One candidate at a time, calculations with RPBE in SIESTA determine the effective hole mass until one of 13 crystals of four elements gives 0.73 mₑ within 0.09 mₑ. The table below lists the band gap for each candidate, taken from earlier calculations.

```
candidate,band gap (eV)
Sc2TaNbO8 (P2),3.485
Mg2ZnCdO4 (P4mm),0.748
MgZn3Cd2O6 (Cm),0.785
Ba2Hf2S3O3 (Fmmm),0.884
Si6GeSnO16 (C2),3.597
La2InBiO6 (P-6m2),1.440
Al3SbAsP (P3m1),0.625
TaPb2BiS6 (C2/m),0.494
Mg2TiSiO6 (R3),3.304
K2CuBiBr6 (Fm-3m),0.741
HfSi2SnO8 (Immm),1.824
ZnHgSeS (R3m),0.436
HfTi2SnO8 (Imm2),1.617
```

Among crystals of four elements, a larger band gap mostly goes with a larger effective hole mass, according to earlier results. The search uses this to choose candidates. Al3SbAsP comes first and gives 0.25 mₑ. That is too low, so the next candidate has a larger band gap: Ba2Hf2S3O3, with a band gap of 0.884 eV. It gives 0.74 mₑ. This crystal is the one the search looks for, so the search stops here.